We look for the share of B replaced by Al that brings the band gap of BN (single layer) to 4.639 eV (tolerance 0.090 eV), calculating with PBE in Quantum ESPRESSO. Only a fixed set of settings can be run here: 0, 25, 50, 75 and 100 %.

We start at 75 % and get 2.958 eV. The value is below the target. To see which way the setting acts, we try 25 % and get 4.058 eV.

Closer, but not there yet. We continue to 0 % and get 4.613 eV. Good enough. The search is finished.